For AlGa6As4P3 (R3m), the biaxial strain in the (0001) plane is sought at which the band gap equals 0.927 eV within a tolerance of 0.020 eV. The calculations are done with PBEsol in VASP. Runs are possible at -1, 0, +1 and +2 %, and at no intermediate or other setting.

The first run, at +2 %, gives 0.653 eV. The first run, at the extreme setting, gave a value that was too low, which leaves only one direction open. The run at 0 % comes next and yields 0.932 eV. This is within the tolerance, and the search ends here. If interpolated between the runs, the setting for exactly 0.927 eV is about +0.04 %.